Searching crystals that contain arsenic for a given density

I look for a density of 3.23 g/cm³, within 0.20 g/cm³, among 12 crystals that contain arsenic. The calculations are done with WC in SIESTA, one crystal at a time. The following table gives the mean atomic mass of the candidates, which is known beforehand.

| candidate | mean atomic mass (u) |
|---|---|
| GaIn2AsP2 (Imm2) | 72.71 |
| Sc2AgAsSe2 (I-4m2) | 71.77 |
| GaIn6SbAs6 (R3m) | 95.00 |
| Ca3AsN (Pm-3m) | 41.83 |
| AlInAs2 (I-42d) | 72.91 |
| AlIn3As4 (R3m) | 83.89 |
| Ag6AsPO6 (R3) | 60.65 |
| Al3SbAsP (Imm2) | 51.43 |
| In6SbAs5 (Cm) | 98.77 |
| Cd2GeSnAs4 (I-4) | 89.48 |
| Ta2NbAsC2 (Pm) | 92.29 |
| Al3Ga3AsP5 (Cm) | 43.33 |

Within crystals that contain arsenic, earlier results point to a trend: the mean atomic mass and the density mostly increase together. I choose the next candidate with this in mind.

The first candidate is Ag6AsPO6. It gives 7.39 g/cm³. Too high, then. I move to Ca3AsN, whose mean atomic mass is lower at 41.83 u, and get 3.32 g/cm³. This is near enough to 3.23 g/cm³, and I take this crystal as the one sought.